## On the biaxial strain in the (001) plane required for a given density of Li2MnCl4 (I4/mmm)

I searched for the biaxial strain in the (001) plane that gives Li2MnCl4 (I4/mmm) a density of 2.490 g/cm³, accepting a deviation of 0.006 g/cm³. All runs used PBE with VASP 6.6.1. The available settings are limited to -1.5, 0, +1.5 and +3 %, so the answer has to be taken from among these.

At 0 %, the calculation gives 2.529 g/cm³. Because stretching a crystal usually lowers its density, and the current value is too high, the appropriate next step is +1.5 %. The run there gives 2.489 g/cm³. With the result inside the tolerance, the search stops at this point. Exactly 2.490 g/cm³ would be expected at about +1.46 %, by interpolation between the runs.